Calculations with LDA in CP2K are used to locate the share of Sn replaced by Si at which the density of Ge11Sn5 (Pm) equals 5.73 g/cm³ to within 0.05 g/cm³. Runs are available only at 0, 40, 60, 80 and 100 %.

The search starts at 80 %, where the value is 4.90 g/cm³. Too low, but one run gives no direction. A second run at 60 % yields 5.14 g/cm³.

A linear estimate from the last two runs puts the target near 11 %. The closest setting available is 0 %, and it yields 5.73 g/cm³. This meets the target of 5.73 g/cm³ within the allowed deviation. No further runs are needed.

The runs described above are summarized below in chronological order.

| share replaced (%) | density (g/cm³) |
|---|---|
| 80 | 4.90 |
| 60 | 5.14 |
| 0 | 5.73 |